We look for the biaxial strain in the (111) plane that brings the density of FeO (rock salt) to 6.11 g/cm³, allowing a deviation of 0.01 g/cm³. Each run uses r2SCAN in VASP. We are restricted to runs at 0, +0.8, +1.6 and +2.4 %.

Starting at +1.6 %, we obtain 6.08 g/cm³. It is known that stretching a crystal usually lowers its density. Since the value so far is too low, this points the search toward 0 %, and that setting gives 6.14 g/cm³.

A linear estimate based on the last two runs gives about +0.80 %. Running at the nearest setting, +0.8 %, yields 6.11 g/cm³. No more runs are needed, since this result is within the tolerance of the target.